Finding a crystal with a chosen transverse speed of sound among crystals of space group Pmm2

Using PBEsol in VASP, we work through 10 crystals of space group Pmm2, one at a time, in search of a transverse speed of sound of 2.0 km/s within 0.1 km/s. Previous calculations already determine the mean nearest-neighbour distance for every candidate, which the table summarises.

| candidate | mean nearest-neighbour distance (Å) |
|---|---|
| Si7Ge | 2.3570 |
| NiPtSiGe | 2.3574 |
| MgZn5Te6 | 2.6402 |
| Al2GaBSb4 | 2.5415 |
| Ga2In2Bi3As | 2.7049 |
| CuAg5Sn2 | 2.8652 |
| Ga4SbAsP2 | 2.4197 |
| Be3CdTe3Se | 2.3794 |
| In3BAs2P2 | 2.3131 |
| TaMoN2 | 2.1857 |

Earlier results for crystals of space group Pmm2 show that those with a larger mean nearest-neighbour distance mostly have a lower transverse speed of sound. This guides the choice of candidates.

For the first candidate, Ga2In2Bi3As, the calculation yields 1.6 km/s.

We continue with MgZn5Te6, whose mean nearest-neighbour distance is smaller at 2.6402 Å, because the last result is too low. This yields 2.0 km/s.

This crystal is the one the search looks for, so it ends here.